The aim is a band gap of 4.676 eV for MgSiO3 (R32), with a tolerance of 0.010 eV. The required strain along [1-100] under uniaxial stress is located by a series of PBE calculations in Quantum ESPRESSO 7.5. The settings considered here are restricted to -2.4, -1.2, 0, +1.2 and +2.4 %.

Starting at 0 %, the calculation gives 4.865 eV. Since the value is too high and the direction of change is not yet known, a second calculation is carried out at +2.4 %, yielding 4.679 eV. The target is thus reached within the tolerance, and the search was completed after two runs.